The question is which of 10 crystals that contain copper has a volume per atom of 11.4 Å³, to within 0.3 Å³. The volume per atom is calculated for one candidate at a time with PBEsol in VASP. The mean atomic mass of every candidate is already known and is listed below.

\begin{tabular}{lr}
\hline
candidate & mean atomic mass (u) \\
\hline
TaAlCu2 (P4mm) & 84 \\
Cu2Ag (P4/nmm) & 78 \\
Ga6CuRu (P-6m2) & 73 \\
CuBr (Pa-3) & 72 \\
Ga5CuTe8 (P-42m) & 102 \\
Co2Cu2Ru (I4/mmm) & 69 \\
SrHfCu10 (P6/mmm) & 75 \\
NiCuTe2 (R-3m) & 94 \\
Cu4Ag (C2/m) & 72 \\
InCuSn (R-3m) & 99 \\
\hline
\end{tabular}

Previous results suggest that, for crystals that contain copper, the volume per atom is mostly larger where the mean atomic mass is higher. Candidates are picked with this in mind.

First up is Cu4Ag, which gives 12.5 Å³.

Too high. Moving to a lower mean atomic mass, we try Co2Cu2Ru (69 u), which gives 11.5 Å³.

That is the one. Two runs in all.